Selecting from crystals that contain tin by maximum zone-centre phonon frequency without LO shift

Calculations with SevenNet-0 in SevenNet were made, one candidate at a time, to find which of 15 crystals that contain tin reached a maximum zone-centre phonon frequency without LO shift of 800.9 cm⁻¹, within 30.0 cm⁻¹. Earlier calculations had provided the bulk modulus for every candidate. These values are given in the following table.

```
candidate      structure  bulk modulus (GPa)
CuAg11Sn4             Pm                74.3
Ba4TlCdSn2          R-3m                19.6
ErAgSn      half-Heusler                72.7
Sr2ZrSnO6           P4mm               138.8
HfSiSn2O8           Pmmm               209.8
Zr2SiSnO8           Pmmm               209.5
SiGeSn2O8           Cmmm               216.8
CdSnO3               R32               144.2
Ge4Sn3Pb            Amm2                41.5
BaTi2SnO6          Fm-3m               162.7
Cd2GeSnO6             R3               135.7
SnSiO4            C222_1                 8.1
HfSi2SnO8            I-4               211.3
SrLa2SnO6         P2_1/c                83.0
Mg5Sn2O7            C2/m                64.1
```

Previous results for crystals that contain tin indicated that the bulk modulus and the maximum zone-centre phonon frequency without LO shift mostly rose together, with a higher bulk modulus usually meaning a higher maximum zone-centre phonon frequency without LO shift. This informed the selection.

For the first candidate, Ba4TlCdSn2, the calculation gave a maximum zone-centre phonon frequency without LO shift of 59.5 cm⁻¹. The value fell short of the target, and HfSiSn2O8, whose bulk modulus of 209.8 GPa was higher, was calculated next. It gave 838.0 cm⁻¹. A straight line through the last two results gave about 200.7 GPa for the bulk modulus at the target. The candidate left closest to this was Zr2SiSnO8, at 209.5 GPa, and it gave 804.4 cm⁻¹. The search therefore ended with this crystal, which came within the tolerance of the target.